Among 13 crystals that contain sodium, one with a shear modulus of 30 GPa, within 1 GPa, is sought. Candidates are calculated one at a time with PET-OMAD-S in UPET 0.3.1. The table lists the volume per atom of each candidate, as obtained in earlier calculations.

| candidate | volume per atom (Å³) |
|---|---|
| Na6AsPSe8 (P-4) | 24.0 |
| Na3AgBr4 (Pm-3m) | 24.9 |
| KNa7Se4 (P-43m) | 27.4 |
| NaHg2 (P6/mmm) | 23.3 |
| Na3Sc2InS6 (C2/m) | 20.1 |
| Na2IBr (P4/mmm) | 29.7 |
| NaAu2 (cubic Laves) | 19.7 |
| NaBi (P4/mmm) | 27.8 |
| NaAlS2 (I-42d) | 22.3 |
| Na2Mg3Te4 (P-43m) | 33.4 |
| NaRhO2 (R-3m) | 10.7 |
| Na2ZrWS4 (P-6m2) | 18.1 |
| Na4SeS (P4/mmm) | 24.5 |

The choice is guided by earlier results for crystals that contain sodium: where the volume per atom is larger, the shear modulus is mostly lower.

First candidate: Na6AsPSe8, giving 9 GPa.

The result is too low, so Na2ZrWS4 follows, with a smaller volume per atom of 18.1 Å³. It yields 36 GPa.

A straight line through the last two results puts the target at a volume per atom of about 19.4 Å³. Of those left, NaAu2 comes nearest (19.7 Å³) and gives 30 GPa.

With the result inside the tolerance of the target, this crystal is the one sought. The search took three runs.